At what strain along [1-100] under uniaxial stress does the density of V2InC (P6_3/mmc) reach 7.20 g/cm³, within 0.01 g/cm³? Calculations with PBEsol in VASP answer this. The choice of setting is limited to -1.5, 0, +1.5 and +3 %.

Start at 0 %. This gives 7.32 g/cm³.

Current value: too high. Because stretching a crystal usually lowers its density, we move to +3 %. Result: 7.20 g/cm³.

This meets the target, 7.20 g/cm³, within the tolerance. The search took two runs.